The question addressed here is at which pressure the lattice parameter a of Ga5Sb2As2P (R3m) reaches 4.1046 Å, within 0.0060 Å, and it is answered by PBE calculations in CP2K. Calculations are available only at 0, 3, 4.5 and 6 GPa, so the answer can be given only in terms of these settings.

The search begins at 0 GPa, where the calculation yields 4.1791 Å. The value obtained so far is too high, and since pressure usually shortens the lattice parameters, the next run was placed at 3 GPa, which gave 4.1087 Å. With this value inside the tolerance, the search is complete, having taken two runs in total.